I searched 12 crystals of four elements for a minimum direct gap of 2.01 eV, with a tolerance of 0.10 eV, calculating one candidate at a time with LDA in Quantum ESPRESSO 7.5.

From earlier calculations I already had the formation energy of each candidate:

```
candidate     structure  formation energy (eV/atom)
CaPt3PbO8           R3m                     −1.3485
KLaZr2O6          I-42m                     −3.5592
La2Sc2InN5         C2/m                     −1.4439
Al3SbAsP           Imm2                     −0.3623
Ba2TiSnO6          P4mm                     −3.0505
ZrTi2Pb3O9         Cmmm                     −2.6658
Ca4SiIBr3         P-43m                     −1.3602
In7BAs2P6            Pm                     −0.1071
Cs4VTlP4           I222                     −0.3851
Li3AlGa2O6         C2/m                     −2.5666
La2Zr3Ag2O10     I4/mmm                     −3.0127
Sc2TiZnO6            R3                     −3.3286
```

I chose the next candidate using a trend from earlier results: for crystals of four elements, a higher formation energy mostly means a smaller minimum direct gap.

I began with KLaZr2O6. Its minimum direct gap comes out at 3.82 eV.

This is too high, so a crystal with a higher formation energy is next: ZrTi2Pb3O9, with −2.6658 eV/atom. It gives 2.07 eV.

So this crystal is the answer, after two runs.